The question is at which share of Ge replaced by Sn the volume per atom of GeSeS (Pc) reaches 29.6 Å³, within 0.2 Å³. I answer it with r2SCAN+D3(BJ) calculations in VASP. Keep in mind that the setup allows 0, 25, 50, 75 and 100 % and nothing else.

The first run, at 0 %, gives 26.1 Å³. A value below the target came from the very first run, which used an extreme setting. Only the settings on the opposite side are left, and 50 % is tried next, giving 27.8 Å³. Since the last step goes the right way without getting there, I try 75 %, further on, and get 28.9 Å³. Drawing a straight line through the last two results, I expect the target near 91 %. I run the nearest available setting, 100 %, and get 29.5 Å³. This meets the target 29.6 Å³ within the tolerance, so no further runs are needed.